Matching a target elastic constant C11 among crystals of space group P4/mmm

Among 13 crystals of space group P4/mmm, we look for a crystal whose elastic constant C11 equals 116.3 GPa within 10.0 GPa. Each candidate is calculated in turn with PET-OMat-S in UPET 0.3.1. The following table gives the mean nearest-neighbour distance of each candidate as obtained in earlier calculations.

| candidate | mean nearest-neighbour distance (Å) |
|---|---|
| TiAl6W | 2.7041 |
| Fe2Ni2Ir5Si | 2.5586 |
| ZrMoN2 | 2.2295 |
| La2ZnSiO6 | 2.0080 |
| In4AuPd | 2.8191 |
| Mn4In5Ni | 2.8261 |
| PdRuSi4 | 2.4599 |
| AlFeNi2 | 2.4961 |
| MnCd2 | 2.8029 |
| YCoPb5 | 3.0157 |
| Co6WMo | 2.5333 |
| Ca2MgNiO6 | 2.0480 |
| SrYFe2O5 | 2.1265 |

Among crystals of space group P4/mmm, a larger mean nearest-neighbour distance mostly goes with a lower elastic constant C11 in earlier results. We use this trend to choose the next candidate. For Fe2Ni2Ir5Si, the first candidate, we obtain an elastic constant C11 of 366.9 GPa. Since the result is too high, the next candidate has a larger mean nearest-neighbour distance. For YCoPb5 (3.0157 Å), we obtain 60.2 GPa. A linear estimate from the last two points suggests a mean nearest-neighbour distance near 2.9321 Å. The closest remaining candidate is Mn4In5Ni, at 2.8261 Å, giving 112.6 GPa. This crystal therefore matches the target of 116.3 GPa, and the search stops after three runs.